The biaxial strain in the (0001) plane at which GaIn3O6 (R3) has the wanted minimum direct gap

I looked for the biaxial strain in the (0001) plane at which the minimum direct gap of GaIn3O6 (R3) hits 2.11 eV (tolerance 0.01 eV), using r2SCAN in VASP. Runs are only available at -1, 0, +1 and +2 %.

I started at +1 % and got 2.03 eV.

Too low, but one run can't show which way to move. A second run at −1 %: 2.16 eV.

A straight line through the last two runs reaches the target at about −0.2 %. The nearest available setting is 0 %, which gives 2.11 eV.

That meets the target of 2.11 eV within the tolerance, so no further runs are needed.